The question addressed was which of 8 crystals that contain yttrium would have a density of 3.77 g/cm³ with a tolerance of 0.20 g/cm³. Calculations with BLYP in VASP were performed on one candidate at a time. The following table gives the mean atomic mass of each candidate, which was known before the search began.

| candidate | mean atomic mass (u) |
|---|---|
| LaYRu6Sn4 (P6/mmm) | 109.09 |
| YSe (rock salt) | 83.94 |
| LaYRh6Sn4 (P6/mmm) | 110.01 |
| YAlO3 (Cc) | 32.78 |
| YSe (zinc blende) | 83.94 |
| YScAlN3 (Imm2) | 33.81 |
| YB2 (P6/mmm) | 36.84 |
| LaYCo6Sn4 (P6/mmm) | 88.02 |

For crystals that contain yttrium, previous results indicated that the mean atomic mass and the density mostly rose together, those with a higher mean atomic mass having a higher density. This informed the selection. The first candidate was YSe (rock salt), whose density came out as 5.50 g/cm³. As the value exceeded the target, the next candidate was YB2, whose mean atomic mass was lower at 36.84 u. The result was 4.92 g/cm³. The value lay above the target, so the search moved to a lower mean atomic mass. For YAlO3, with 32.78 u, the calculation gave 3.48 g/cm³. As the value fell short of the target, the next candidate was YScAlN3, whose mean atomic mass was higher at 33.81 u. The result was 4.64 g/cm³. The search ended without a match. The results so far, together with the rule that guided the search, placed the mean atomic mass of the wanted crystal between 32.78 u and 33.81 u, but none of the untried candidates had a mean atomic mass in that range. The closest result was that of YAlO3, at 3.48 g/cm³.